Search among 10 crystals of three elements for a density of 3.519 g/cm³, within 0.200 g/cm³. Each candidate is calculated separately with LDA, using CP2K.

The candidates, with their known mean atomic mass:

```json
[
  {"candidate": "Al3InSb4", "structure": "Amm2", "mean atomic mass (u)": 85.4},
  {"candidate": "Cu2IBr3", "structure": "P-6m2", "mean atomic mass (u)": 82.3},
  {"candidate": "TiSn2S6", "structure": "C2/m", "mean atomic mass (u)": 53.1},
  {"candidate": "V2Cd2O7", "structure": "C2/m", "mean atomic mass (u)": 39.9},
  {"candidate": "Si3CO8", "structure": "P3m1", "mean atomic mass (u)": 18.7},
  {"candidate": "Al3BN4", "structure": "Cm", "mean atomic mass (u)": 18.5},
  {"candidate": "CrInBr3", "structure": "P2_1/c", "mean atomic mass (u)": 81.3},
  {"candidate": "LaGa3Cu", "structure": "I4mm", "mean atomic mass (u)": 82.3},
  {"candidate": "TiSi3O8", "structure": "P3m1", "mean atomic mass (u)": 21.7},
  {"candidate": "ZnIn2O4", "structure": "spinel", "mean atomic mass (u)": 51.3}
]
```

In earlier results for crystals of three elements, the mean atomic mass and the density mostly rise together: a higher mean atomic mass, a higher density. This trend guides the search among the candidates. TiSn2S6 is calculated first and gives 4.343 g/cm³. To lower the result, ZnIn2O4 is taken next, with a lower mean atomic mass of 51.3 u. It gives 6.828 g/cm³. For ZnIn2O4, the value moved away from the target. This shows that the mean atomic mass is not the only factor. We continue. Since the value exceeds the target, we move to a lower mean atomic mass and take Al3BN4, whose mean atomic mass is 18.5 u. The result is 3.398 g/cm³. This crystal meets the target 3.519 g/cm³ within the tolerance, so it is the one sought. The search ends after three runs.